The question was which of 13 crystals that contain germanium comes to a transverse speed of sound of 3.79 km/s, within 0.08 km/s. I calculated the transverse speed of sound one candidate at a time with MACE-MPA-0 in MACE.

I started from the known mean atomic mass of each candidate, listed in the table below.

```json
[
  {"candidate": "PdIr3SiGe3", "structure": "Pm", "mean atomic mass (u)": 116.13},
  {"candidate": "Ni2PtRuSi2Ge2", "structure": "P1", "mean atomic mass (u)": 76.87},
  {"candidate": "VW2SiGe5", "structure": "Cm", "mean atomic mass (u)": 89.98},
  {"candidate": "Si3Ge", "structure": "P-4m2", "mean atomic mass (u)": 39.22},
  {"candidate": "MnGe3TeSe3", "structure": "P4/mmm", "mean atomic mass (u)": 79.67},
  {"candidate": "GeS", "structure": "R3m", "mean atomic mass (u)": 52.34},
  {"candidate": "ZrGeO4", "structure": "Cmmm", "mean atomic mass (u)": 37.98},
  {"candidate": "TiVGe", "structure": "P-62m", "mean atomic mass (u)": 57.15},
  {"candidate": "Fe6Ge2C", "structure": "P-62m", "mean atomic mass (u)": 54.70},
  {"candidate": "TiTaGe2", "structure": "P4/mmm", "mean atomic mass (u)": 93.52},
  {"candidate": "Si3Ge3N8", "structure": "R3", "mean atomic mass (u)": 29.59},
  {"candidate": "Ge2Pb2Te3Se", "structure": "Pmmm", "mean atomic mass (u)": 127.68},
  {"candidate": "Si10GeSn", "structure": "Pm", "mean atomic mass (u)": 39.35}
]
```

Since earlier results for crystals that contain germanium show that a higher mean atomic mass mostly comes with a lower transverse speed of sound, I let this guide the choice.

The first candidate was GeS, with a transverse speed of sound of 2.21 km/s. Being too low, the result pointed to a crystal with a lower mean atomic mass. That was Si3Ge3N8, at 29.59 u, with a result of 5.08 km/s. On a straight line through the previous two points the target falls at a mean atomic mass of about 39.82 u. Taking the nearest candidate left, Si10GeSn (39.35 u), gave 3.78 km/s. That makes this crystal the one being looked for, and the search stops here.